## Tuning the volume per atom of ZnHgSeS (R3m) by strain along [11-20] under uniaxial stress

Runs with Stillinger-Weber in LAMMPS are used to find the strain along [11-20] under uniaxial stress at which ZnHgSeS (R3m) reaches a volume per atom of 24.097 Å³. A deviation of up to 0.020 Å³ is accepted. The settings available for runs are -2, -1, 0, +1 and +2 %, and no others.

The search begins with a run at −1 %, which gives 23.913 Å³.

The value so far is too low. We know that stretching a crystal usually gives it more volume. This points to 0 % as the next setting. It gives 24.011 Å³.

A straight line through the two latest points suggests +0.9 %. Running at +1 %, as close as the settings allow, gives 24.099 Å³.

The target of 24.097 Å³ is reached at +1 %, where the value is 24.099 Å³.